The aim of this search is to find which of 9 crystals of two elements has a Debye temperature of 118.3 K, within 7.0 K. The Debye temperature is calculated with SevenNet-0 in SevenNet for one candidate at a time. For all candidates the mean atomic mass is available in advance, as shown below.

| candidate | structure | mean atomic mass (u) |
|---|---|---|
| Ge9Pb | R3m | 86.09 |
| CdSe | zinc blende | 95.69 |
| TiO2 | I4_1/amd | 26.62 |
| TaFe2 | cubic Laves | 97.55 |
| Ni2Ru3 | P4/mmm | 84.12 |
| InBi | zinc blende | 161.90 |
| Ta3Nb | P4/mmm | 158.94 |
| GaRu3 | Cu3Au type | 93.23 |
| CoW | WC type | 121.39 |

Earlier results for crystals of two elements indicate that a higher mean atomic mass mostly goes together with a lower Debye temperature. The choice of candidates was based on this. Starting with CdSe, the calculated Debye temperature is 168.4 K. This is too high, so a crystal with a higher mean atomic mass is tried next: CoW, whose mean atomic mass is 121.39 u. It gives 295.9 K. The result for CoW moved away from the target, contrary to the rule of thumb, which shows that the mean atomic mass is not the only factor. The search nevertheless continues. Since the result lies above the target, the next candidate should have a higher mean atomic mass. This is InBi, with 161.90 u, and its calculation gives 121.6 K. This crystal therefore meets the target of 118.3 K, and no further candidates need to be examined.